Task: find which of 14 crystals of space group P6_3mc had a band gap of 6.4 eV, within 0.1 eV. The band gap was calculated with vdW-DF-cx in SIESTA 5.4.2, one candidate at a time.

Listed below is the mean atomic mass of each candidate, known in advance.

| candidate | mean atomic mass (u) |
|---|---|
| H4NF | 6 |
| ZrSiC2 | 36 |
| MoTeSe | 101 |
| WSeS | 98 |
| SnTeSe | 108 |
| ZrTeSe | 99 |
| WTeSe | 130 |
| TiSeS | 53 |
| GaInSe2 | 86 |
| TaAgS2 | 88 |
| HgS | 116 |
| MgS | 28 |
| NbTeSe | 100 |
| TiSiC2 | 25 |

Guide for the choice: in earlier results for crystals of space group P6_3mc, those with a higher mean atomic mass mostly had a smaller band gap.

First candidate: WSeS. Its band gap came out as 0.9 eV.

Since the value was too low, the next candidate needed a lower mean atomic mass. TiSiC2, at 25 u, was run and gave 1.2 eV.

The last result was below the target. Next was H4NF, chosen for its lower mean atomic mass of 6 u, and it gave 6.4 eV.

With 6.4 eV, H4NF was close enough to 6.4 eV. The search ended after three runs.